The runs below search for the strain along [11-20] under uniaxial stress that gives GeSb2Te4 (R3m) a volume per atom of 31.892 Å³, allowing 0.020 Å³ either way. They were done with r2SCAN+rVV10 in VASP. Within this data set, results can only be looked up at -1.2, 0, +1.2 and +2.4 %.

At 0 %, the first calculation gives 31.616 Å³. Because stretching a crystal usually gives it more volume, a value that is too low tells us which side to search next. The next setting is +2.4 %, with a result of 31.906 Å³. This meets the target of 31.892 Å³ within the tolerance. The search took two runs in total.